### Selection by mean nearest-neighbour distance within a set of crystals of space group Pmm2 that contain nitrogen

Among 15 crystals of space group Pmm2 that contain nitrogen, the crystal with a mean nearest-neighbour distance of 2.1942 Å, within 0.0070 Å, was searched for by calculating candidates individually with PBEsol in VASP.

The mean atomic mass, which is already known for every candidate, is listed below.

| candidate | mean atomic mass (u) |
|---|---|
| AlIn3SbN3 | 66.90 |
| In4SbAsN2 | 85.50 |
| Ti2TaNbN4 | 53.20 |
| In4PN3 | 66.53 |
| VCr2MoN4 | 38.36 |
| Ta3CN2 | 97.15 |
| ZrHfNb2N4 | 63.94 |
| Ta2WMoN4 | 87.21 |
| WMo3N4 | 65.96 |
| GaSbAsN | 70.10 |
| AlGaPN | 35.42 |
| Al4As3N | 43.34 |
| NbCr2MoN4 | 43.61 |
| InFePN | 53.91 |
| TaCr2MoN4 | 54.62 |

Earlier data for crystals of space group Pmm2 that contain nitrogen suggest that the mean atomic mass and the mean nearest-neighbour distance vary together: where the mean atomic mass is higher, the mean nearest-neighbour distance is mostly larger as well. The choice of candidates followed this pattern.

1. We began with Al4As3N, for which the mean nearest-neighbour distance was calculated to be 2.1850 Å.
2. To raise the value, a candidate with a higher mean atomic mass was selected. NbCr2MoN4, with 43.61 u, gave 2.0835 Å.
3. Against expectation, NbCr2MoN4 took the value further from the target. The mean atomic mass therefore does not determine the outcome on its own, and the search proceeded. With the result below the target, the search moved to AlIn3SbN3, whose mean atomic mass is higher at 66.90 u, and obtained 2.1379 Å.
4. Joining the last two results by a straight line gives a mean atomic mass of approximately 91.00 u for the target. The candidate nearest to this, Ta2WMoN4 (87.21 u), returned 2.1899 Å.

As the value lies within the tolerance, this is the crystal sought, found after four runs.